### Selecting among films that contain selenium by ionisation energy

The question is which of 16 films that contain selenium has an ionisation energy of 6.17 eV, within 0.07 eV. The ionisation energy is calculated with r2SCAN in VASP, for one candidate at a time.

Earlier calculations give the mean nearest-neighbour distance for every candidate. They are listed below.

```
candidate,crystal structure,film,mean nearest-neighbour distance (Å)
SnPb4Se3S2(11-20),R-3m,8.5 Å,2.7579
InCuSeS(010),Cc,4.0 Å,2.3392
Cd5Se2S3(010),Cm,8.4 Å,2.5180
CdPbSe2(10-10),P6_3mc,3.7 Å,2.6556
Zn5TeSeS3(010),Imm2,3.9 Å,2.3056
AlInTl2Se4(100),I-42m,4.0 Å,2.6756
Pb4TeSeS2(100),C2/m,14.1 Å,2.8226
Cd4TeSeS2(010),Cm,4.3 Å,2.5228
CdSe(10-10),wurtzite,11.2 Å,2.6062
Cd4Te2SeS(11-20),R3m,11.0 Å,2.6497
SrMgSe2(110),P4/mmm,14.8 Å,2.8306
SrSe(110),rock salt,11.0 Å,3.0625
TlCuSe2(110),I-42d,8.3 Å,2.4251
Ge3Sn2Te4Se(11-20),R3m,6.4 Å,2.6877
Pb2TeSe(110),P4mm,9.5 Å,2.9430
BeSe(110),zinc blende,9.1 Å,2.1907
```

Earlier work on films that contain selenium gives a rule. A larger mean nearest-neighbour distance mostly means a lower ionisation energy. The search follows this rule.

The first candidate is Pb4TeSeS2(100). Its ionisation energy comes out as 5.54 eV. This lies below the target. A crystal with a smaller mean nearest-neighbour distance is tried next: CdSe(10-10), at 2.6062 Å. The result is 5.96 eV. A straight line through the last two results puts the target at a mean nearest-neighbour distance of about 2.4980 Å. Of the candidates left, Cd5Se2S3(010) comes nearest, at 2.5180 Å. It gives 6.14 eV. That matches the target. No further crystal needs to be checked.